### Controlling the lattice parameter a of In4As2PN (P-42m) with the pressure

We want to find the pressure at which the lattice parameter a of In4As2PN (P-42m) reaches 5.729 Å, within 0.002 Å. To answer this, we run PET-MAD-S 1.6 calculations in UPET 0.3.1. For this question, results are available only for 0, 0.5, 1 and 2 GPa.

We begin at 0 GPa, which gives 5.755 Å. The result is too high. Physics helps with the next choice here: pressure usually shortens the lattice parameters. Following this, we move to 0.5 GPa, which gives 5.742 Å. By a linear estimate through the last two runs, the target lies near 1.00 GPa. The run at 1 GPa, the nearest available setting, gives 5.729 Å. Since this falls within the tolerance, the search ends after three runs.